# Which strain along [0001] under uniaxial stress gives In2SbAs (P3m1) the wanted density

The task is to find the strain along [0001] under uniaxial stress at which In2SbAs (P3m1) has a density of 5.30 g/cm³, to within 0.01 g/cm³. The calculations use PET-OMat-S in UPET 0.3.1. Only the settings -3, -1.5, 0, +1.5 and +3 % are available for runs.

The search begins at 0 %, with a result of 5.34 g/cm³. It is known that stretching a crystal usually lowers its density. The value so far is too high, so the next run uses +1.5 %, with a result of 5.30 g/cm³. The value is close enough to the target, so the search ends after two runs.